This section searches for the share of S replaced by Se at which Cd2TeS (P3m1) has a lattice parameter a of 4.364 Å, within 0.004 Å. The runs use Stillinger-Weber in LAMMPS 22 Jul 2025. At present, the runs are limited to 0, 33.3, 66.7 and 100 %.

Starting at 100 % gives a value of 4.424 Å. A first run at the edge of the range gave a value that was too high. Because settings remain on one side only, 33.3 % is tried next. It gives 4.365 Å. With the target of 4.364 Å met within the tolerance, the search ends.